The target was a minimum direct gap of 9.813 eV, within 0.200 eV, among 12 elemental crystals. Each candidate was calculated separately with HSE06+D3 in VASP. The mean nearest-neighbour distance of each candidate was known from earlier calculations and is listed in the table below.

```json
[
  {"candidate": "Kr", "structure": "hcp", "mean nearest-neighbour distance (Å)": 4.283},
  {"candidate": "N", "structure": "P6_3/mmc", "mean nearest-neighbour distance (Å)": 1.102},
  {"candidate": "S", "structure": "P3_221", "mean nearest-neighbour distance (Å)": 2.041},
  {"candidate": "Kr", "structure": "bcc", "mean nearest-neighbour distance (Å)": 4.158},
  {"candidate": "N", "structure": "Immm", "mean nearest-neighbour distance (Å)": 1.102},
  {"candidate": "Se", "structure": "R-3", "mean nearest-neighbour distance (Å)": 2.344},
  {"candidate": "N", "structure": "P-1", "mean nearest-neighbour distance (Å)": 1.102},
  {"candidate": "Kr", "structure": "fcc", "mean nearest-neighbour distance (Å)": 4.305},
  {"candidate": "S", "structure": "R-3", "mean nearest-neighbour distance (Å)": 2.044},
  {"candidate": "N", "structure": "P4_2/mnm", "mean nearest-neighbour distance (Å)": 1.102},
  {"candidate": "N", "structure": "Pa-3", "mean nearest-neighbour distance (Å)": 1.102},
  {"candidate": "N", "structure": "R-3c", "mean nearest-neighbour distance (Å)": 1.102}
]
```

In earlier results for elemental crystals, those with a larger mean nearest-neighbour distance had mostly shown a smaller minimum direct gap. The candidates were selected on this basis.

The first candidate, S (P3_221), gave a minimum direct gap of 3.632 eV.

This was too low, so a crystal with a smaller mean nearest-neighbour distance came next: N (Immm), with 1.102 Å. It gave 9.719 eV.

The result matched the target of 9.813 eV within the tolerance, so this crystal was the one sought.